This section finds the biaxial strain in the (11-20) plane at which the band gap of MgZn2CdO4 (R3m) comes to 0.64 eV, within 0.01 eV, using calculations with SCAN in VASP. The crystal structures had been relaxed with r2SCAN before these calculations. Calculations are available only at 0, +1, +2 and +3 %.

The calculation at 0 %, the first in the series, gives 0.72 eV.

The search began at the end of the range of settings, where the result came out too high. This leaves settings on one side only. With +2 % the calculation gives 0.64 eV. The target is reached within the tolerance, and the search finishes here.